In this exercise, the substitution energy of 9 manganese-doped crystals that contain oxygen is calculated one at a time with PBE in VASP 6.6.1 until one comes within 0.20 eV of -1.34 eV.

For each candidate, the distance to the site's neighbours was obtained in earlier calculations. The values are collected here.

```
candidate  crystal structure                      defect  mean distance to neighbours (Å)
Li2TaNbO6                 R3  Mn-doped, cell of 40 atoms                           2.2069
MgZnO2                Pmn2_1  Mn-doped, cell of 32 atoms                           2.0533
ScZnInO4                Imma  Mn-doped, cell of 28 atoms                           2.0816
NaCoO2              P6_3/mmc  Mn-doped, cell of 32 atoms                           1.9609
LiTaO3                   R3c  Mn-doped, cell of 40 atoms                           2.2248
ZnCuO2                 P-4m2  Mn-doped, cell of 32 atoms                           1.7472
MgZn2O3                 Imm2  Mn-doped, cell of 30 atoms                           2.0487
LiNbO3                   R3c  Mn-doped, cell of 40 atoms                           2.1859
MgZn3O4                 Amm2  Mn-doped, cell of 32 atoms                           2.0499
```

For manganese-doped crystals that contain oxygen, the distance to the site's neighbours and the substitution energy mostly rise together in earlier results, with a larger distance to the site's neighbours going with a higher substitution energy. The choice below follows this. First, Mn-doped Li2TaNbO6 is calculated, giving 2.99 eV. Too high. A smaller distance to the site's neighbours is needed, so Mn-doped NaCoO2 (1.9609 Å) is next, giving -1.22 eV. That is within the tolerance, so this crystal is the answer, found after two runs.